## On finding a specified mean nearest-neighbour distance among crystals that contain silver

One of 15 crystals that contain silver is to be identified whose mean nearest-neighbour distance comes to 2.024 Å, within 0.030 Å. The candidates are calculated in turn with PBEsol in VASP 6.6.1.

The mean atomic mass of each candidate is already known and is listed in the following table.

| candidate | structure | mean atomic mass (u) |
|---|---|---|
| AgSbSe2 | P4/mmm | 96.9 |
| KAg2BN2 | I4/mmm | 48.9 |
| Ga4InAg3S8 | P4/m | 60.9 |
| CuAgSe | P4/nmm | 83.5 |
| NiCu2Ag | R3m | 73.4 |
| InAg | C2/m | 111.3 |
| Cs2Ag4IBrCl4 | Pm | 87.2 |
| Al3Cu4Ag3 | P3m1 | 65.9 |
| Ag2BC | P-6m2 | 59.6 |
| CaMgAlAgS4 | I-4 | 40.9 |
| VAgO3 | R-3 | 41.4 |
| NiCu2Ag | R-3m | 73.4 |
| Ag3SBr | Fmm2 | 87.1 |
| Ba2LaAg3O6 | P4/mmm | 69.4 |
| InAg4Sn2Sb | I4/mmm | 113.2 |

In earlier results for crystals that contain silver, the mean atomic mass and the mean nearest-neighbour distance mostly rise together, a higher mean atomic mass corresponding to a larger mean nearest-neighbour distance. This trend directs the search.

For VAgO3, the first candidate, the calculation gives 1.865 Å. This is too low, so a crystal with a higher mean atomic mass is taken next: KAg2BN2, with a mean atomic mass of 48.9 u. It gives 1.959 Å. A linear estimate from the last two results puts the target near a mean atomic mass of 54.1 u. The closest remaining candidate is Ag2BC, with 59.6 u, which yields 2.022 Å. The crystal sought has thereby been found, after three runs in total.